Among 8 crystals that contain palladium, a crystal with a shear modulus of 71.7 GPa ± 1.0 GPa is sought. Candidates are calculated one by one with vdW-DF-cx in SIESTA 5.4.2.

Table: volume per atom of the candidates, from earlier calculations.

| candidate | structure | volume per atom (Å³) |
|---|---|---|
| ScPdP | half-Heusler | 17.63 |
| Li2InPd | F-43m | 16.29 |
| LiMgPdSn | F-43m | 17.15 |
| LiHfAlPd | F-43m | 15.62 |
| LiZrAlPd | F-43m | 15.91 |
| LiTiAlPd | F-43m | 14.38 |
| AgAuPd2 | C2/m | 15.80 |
| ScPdAs | half-Heusler | 18.86 |

Among crystals that contain palladium, a larger volume per atom mostly goes with a lower shear modulus, according to earlier results. The choice of the next candidate follows this trend. Run 1: AgAuPd2, shear modulus 51.8 GPa. This is too low, so a crystal with a smaller volume per atom is next: LiTiAlPd, with a volume per atom of 14.38 Å³. It gives 75.0 GPa. Since the result exceeds the target, the search turns to LiHfAlPd, whose volume per atom is larger, at 15.62 Å³. Its result is 71.5 GPa. This meets the target within the tolerance, and the search among the crystals ends here.